At which number of layers does the band gap of MoS2 (R3m) reach 1.02 eV, within 0.04 eV? Calculations with PBE+D3(BJ) in VASP 6.6.1 answer this. Calculations are available only at the following settings: 1, 2, 3 and 4 layers.

The search begins at 2 layers, where the result is 1.21 eV. The value is too high. Since one run cannot tell us in which direction to move, we try a second setting, 1 layer, and obtain 1.79 eV. The direction was wrong, so we go the other way, to 3 layers. The result is 1.00 eV. This is within the tolerance of the target, so the search ends here.